**Locating a crystal of specified density among crystals of space group Pm**

Which of 13 crystals of space group Pm has a density of 9.09 g/cm³, within 0.30 g/cm³? The density is calculated for one candidate at a time with PBE in VASP. The candidates and their known mean atomic masses are listed here.

| candidate | mean atomic mass (u) |
|---|---|
| TiNiPt2Si4 | 76 |
| In2Cu3Ag3 | 93 |
| LiAgCO3 | 29 |
| NiPt3Si3Ge | 100 |
| MgCuO2 | 30 |
| Hf4Te3SO20 | 52 |
| NiPt3Si4 | 95 |
| Fe3Rh3AsP2 | 68 |
| FeNi2OsB4 | 51 |
| Y3Sc4GaN8 | 39 |
| TiNi3Si3Ge | 48 |
| Ge3Sn4C | 88 |
| HfSi2Ge2SnN8 | 44 |

In earlier results for crystals of space group Pm, those with a higher mean atomic mass have mostly shown a higher density. The search makes use of this.

Hf4Te3SO20 is taken first. Its density is 4.82 g/cm³. The value lies below the target, so In2Cu3Ag3, whose mean atomic mass of 93 u is higher, is calculated next, giving 9.22 g/cm³. The crystal sought is In2Cu3Ag3: its value of 9.22 g/cm³ meets the target of 9.09 g/cm³, reached after two runs.